The task was to determine at which thickness of a film with (100) faces GaAlP2 (P-4m2) has an ionisation energy of 5.518 eV to within 0.004 eV. I answered it with PBE runs in CP2K. I can only run calculations at the following settings: 5.8, 9.7, 13.6 and 17.5 Å.

The first run, at 13.6 Å, gave 5.500 eV. The value is below the target. To find the direction, I tried 17.5 Å, which gave 5.494 eV. That moved away from the target. I turned to the other side and tried 5.8 Å, which gave 5.574 eV. Since 5.8 Å and 13.6 Å bracket the target, I tried 9.7 Å, between them, and got 5.518 eV. The result lies within the tolerance of the target, so no further runs are needed.